Finding the biaxial strain in the (0001) plane that gives LiScS2 (P3m1) a chosen minimum direct gap

Which biaxial strain in the (0001) plane gives LiScS2 (P3m1) a minimum direct gap of 1.404 eV, within 0.030 eV? We answer this with PBE+D3(BJ) calculations in VASP 6.6.1. We restrict the search to -1, 0, +1 and +2 %, since these are the only settings at which a run is possible.

We begin at 0 %, which gives 1.485 eV. That is too high, and one run does not show which way to go, so we try +2 %. It gives 1.705 eV.

If we draw a straight line through the last two results, it hits the target near -0.7 %. At -1 %, the nearest setting, we obtain 1.350 eV. The search ends without a match. Between the neighbouring settings -1 % and 0 % the result crosses 1.404 eV, yet both miss the tolerance. -1 % gives the nearest value, 1.350 eV, and the crossing lies at about -0.6 % by linear interpolation.